# Locating a target lattice parameter c for SrBiNO2 (I4/mcm) by scanning the pressure

We determine the pressure at which the lattice parameter c of SrBiNO2 (I4/mcm) reaches 8.388 Å within 0.006 Å, using PET-OMAD-S calculations in UPET. Runs are available at 0, 2.5, 5 and 7.5 GPa and at no intermediate values.

The first run, at 0 GPa, gives 8.514 Å. The value so far is too high. Since pressure usually shortens the lattice parameters, the next run uses 2.5 GPa and gives 8.468 Å.

Following a straight line through the latest pair of runs points to roughly 6.8 GPa. The calculation at 7.5 GPa returns 8.389 Å. Agreement with the target of 8.388 Å is within the tolerance, which concludes the search after three runs.

Below, the runs appear in the order in which they were made.

```
pressure (GPa)  c (Å)
0               8.514
2.5             8.468
7.5             8.389
```